# Biaxial strain in the (0001) plane required for a specified minimum direct gap in ZnS (wurtzite)

For ZnS (wurtzite), the biaxial strain in the (0001) plane is varied until the minimum direct gap equals 2.14 eV within 0.01 eV. Each run is a PBEsol calculation in GPAW 26.7.0. The accessible settings are limited to 0, +1, +2 and +3 %.

A first calculation at 0 % returns 2.16 eV. First run at an extreme setting: value too high. Remaining settings are all on one side. Next run: +2 %, result 2.05 eV.

Results at 0 % and +2 % bracket the target. The next run is at +1 %, which lies between them, and gives 2.14 eV. This satisfies the tolerance, so no further runs are needed. Total: three runs.